## Minimum direct gap of Li2Te (antifluorite) as a function of pressure

The goal is the pressure at which Li2Te (antifluorite) has a minimum direct gap of 4.81 eV, to within 0.03 eV. Runs use G0W0@PBE in VASP. All calculations start from structures relaxed with PBEsol. Only the settings 0, 1.5, 3 and 4.5 GPa are available for runs.

We start at 3 GPa and obtain 4.99 eV.

Too high, but one run alone gives no direction. A second run at 1.5 GPa gives 4.81 eV.

With this result inside the tolerance, the search is complete.